Screening crystals that contain silver for a target maximum zone-centre phonon frequency without LO shift

PBEsol calculations in Quantum ESPRESSO, one candidate at a time, seek a maximum zone-centre phonon frequency without LO shift of 417.3 cm⁻¹ (within 40.0 cm⁻¹) among 10 crystals that contain silver. For each candidate, the mean nearest-neighbour distance from earlier calculations is as follows.

```
candidate              mean nearest-neighbour distance (Å)
KY2AgO4 (C2/m)                                      2.3472
AgMo3 (Cu3Au type)                                  2.7899
CoAg (NiAs type)                                    2.6672
TlAgTe (Pnma)                                       2.9441
BaMgAg2P2O8 (P-3m1)                                 1.7950
Li2AlAg (F-43m)                                     2.6962
Cs2TiAg2S4 (P4_2/mcm)                               2.6147
MgAg2C2O6 (R-3)                                     1.5581
LaAg (CsCl type)                                    3.2510
Al3Cu2AgO6 (C2/m)                                   1.8868
```

Earlier results for crystals that contain silver show that a larger mean nearest-neighbour distance mostly goes with a lower maximum zone-centre phonon frequency without LO shift. This guides the choice among the candidates.

AgMo3 comes first and gives 237.4 cm⁻¹. The result is too low, so Cs2TiAg2S4 follows, with a smaller mean nearest-neighbour distance of 2.6147 Å. It yields 426.7 cm⁻¹. The value falls inside the tolerance, so the search stops with this crystal.